# Matching a target band gap within crystals that contain cadmium

We search among 9 crystals that contain cadmium for a crystal with a band gap of 1.057 eV, within 0.040 eV. We calculate the band gap for one candidate at a time with PBEsol in VASP. We list the formation energy of all candidates, taken from earlier calculations, in the table below.

| candidate | formation energy (eV/atom) |
|---|---|
| MgCd2Se2S (Cmc2_1) | −0.82 |
| Ba2SrCdSiGe4 (Cm) | −0.45 |
| CaCd3 (Cu3Au type) | −0.23 |
| Mn2GaCdNi4 (R-3m) | −0.10 |
| CdAg3 (P6_3/mmc) | −0.06 |
| Zn2Cd2TeS3 (Pm) | −0.59 |
| Y2CdSe4 (spinel) | −1.50 |
| In4CdAs4S (R3m) | −0.27 |
| CsYCdN2 (P222) | −0.31 |

The choice of candidates follows a trend seen in earlier results for crystals that contain cadmium. In these, a higher formation energy usually comes with a smaller band gap.

We start with CdAg3 and obtain a band gap of 0.000 eV.

To bring the value up, we move to MgCd2Se2S, which has a lower formation energy (−0.82 eV/atom). Its result is 1.372 eV.

A linear estimate from the last two results places the target near a formation energy of −0.65 eV/atom. The nearest remaining candidate, Zn2Cd2TeS3 with −0.59 eV/atom, yields 0.649 eV.

The results to date and the search rule narrow the formation energy of the wanted crystal to the range from −0.82 eV/atom to −0.59 eV/atom. No candidate that we have not yet tried falls within it, so the search stops after three runs. The closest value comes from MgCd2Se2S, at 1.372 eV.